## Identification of a crystal with a given density of states near the Fermi level among crystals of space group Immm that contain nitrogen

Calculations with PBEsol in Quantum ESPRESSO 7.5 are made, one candidate after another, to find which of 14 crystals of space group Immm that contain nitrogen reaches a density of states near the Fermi level of 0.173 states/eV per atom within 0.010 states/eV per atom.

Earlier calculations provide the volume per atom for every candidate. These values are given in the following table.

```
candidate	volume per atom (Å³)
Ti4VN5	9.118
HfTi2N3	10.080
TaNb2N3	10.514
Hf3V2N5	10.294
Ti2MoN3	9.453
Hf2NbN3	11.096
TaNb2CN2	10.671
HfTi2V2N5	9.452
Zr2Hf2TiN5	11.187
Hf3C2N	11.965
Ti4VCN4	9.210
ZrV2N3	9.656
Nb3CN2	10.696
HfNb4N5	10.695
```

The choice follows a trend seen in earlier results for crystals of space group Immm that contain nitrogen, in which a larger volume per atom mostly goes with a lower density of states near the Fermi level. TaNb2N3 is calculated first and gives 0.441 states/eV per atom. A larger volume per atom is called for, as the last value was too high. For Hf3C2N, with a volume per atom of 11.965 Å³, the calculation gives 0.177 states/eV per atom. Its value lies within the tolerance, and this crystal is accordingly the one that was sought. The search required two runs.